## Reaching a set volume per atom in Mg2GeSnO6 (R3) by varying the biaxial strain in the (0001) plane

The question is which biaxial strain in the (0001) plane gives Mg2GeSnO6 (R3) a volume per atom of 10.594 Å³, to within 0.010 Å³. I answered it with rigid-ion Morse calculations in LAMMPS 22 Jul 2025. Runs are only available at -0.5, 0, +0.5 and +1 %.

Starting at 0 %: 10.660 Å³. The value is too high, and since stretching a crystal usually gives it more volume, the next run uses -0.5 %. It gives 10.590 Å³. That is close enough, so the search stops after two runs.